Goal: find a crystal among 12 crystals of four elements with an effective electron mass of 0.180 mₑ ± 0.020 mₑ. Each candidate gets its own LDA run in SIESTA.

For each candidate, the minimum direct gap from earlier calculations is as follows.

```
candidate    structure  minimum direct gap (eV)
ZrHfGe2O8          I-4                      4.0
Sr2ZrSnO6         I4/m                      4.0
Al3In3As5P        P3m1                      0.7
MgZn3Cd4O8          Pm                      0.3
Al2CuAsTe2       I-4m2                      0.9
Mg3Zn3Se5S          Cm                      1.8
AlGaIn3N5          R3m                      0.4
Al2Ga2InSb5         Cm                      0.5
Zn3Cd3Te5Se       P3m1                      0.3
Cs3TaNb2O9        P4mm                      2.5
Al2In4As3P3         Cm                      0.8
Hf2Zn2GeO8        C2/m                      2.8
```

Past results on crystals of four elements point one way. A larger minimum direct gap usually comes with a larger effective electron mass, and that helps decide what to try. The first run is for Al2In4As3P3: 0.069 mₑ. That's too low, so next is a crystal with a larger minimum direct gap: Mg3Zn3Se5S, at 1.8 eV. It gives 0.137 mₑ. The last two results, joined by a straight line, point to a minimum direct gap of about 2.4 eV. Among the candidates left, Cs3TaNb2O9 is nearest, with 2.5 eV, and gives 0.448 mₑ. Nothing found after three runs. The goal was 0.180 mₑ, and the results point to a minimum direct gap somewhere between 1.8 eV and 2.5 eV. No candidate left to try sits in that range. The nearest value came from Mg3Zn3Se5S, with 0.137 mₑ.